The task is to find, among 13 crystals of space group Cm, a crystal whose density is 4.83 g/cm³ within 0.10 g/cm³. We use PBEsol in VASP 6.6.1 and calculate one candidate after the other.

The table below lists the mean atomic mass of each candidate, which is already known.

| candidate | mean atomic mass (u) |
|---|---|
| MgHg3Te4 | 142.1 |
| Ba3SrCu4O8 | 55.1 |
| TaCu5RhMo | 87.2 |
| Si2Sn3 | 82.5 |
| Al3Ga2Sb2As3 | 68.9 |
| Al3InSe6 | 67.0 |
| AlGa4AsP4 | 50.5 |
| YSc4Ga2N7 | 36.2 |
| AlGaIn2AsP3 | 61.8 |
| ZnHgSnTe3 | 127.9 |
| Sn4Se5S3 | 80.5 |
| Ga8AsP7 | 53.1 |
| In3Ag3TeSe5 | 99.2 |

Earlier results tell us something useful here: among crystals of space group Cm, the density is mostly higher when the mean atomic mass is higher. The choice of candidates follows this trend.

We start with Ga8AsP7. Its density is 4.30 g/cm³. Since we are below the target, we move to a higher mean atomic mass and try AlGaIn2AsP3, with a mean atomic mass of 61.8 u. This gives 4.40 g/cm³. A linear estimate gives a mean atomic mass of about 99.2 u for the target. The nearest remaining candidate is In3Ag3TeSe5 (99.2 u), which gives 7.33 g/cm³. A straight line through the last two results puts the target at a mean atomic mass of about 67.3 u. Of the remaining candidates, Al3InSe6 (67.0 u) comes nearest, and it gives 4.78 g/cm³. This lies within the tolerance of the target, so we have found our crystal.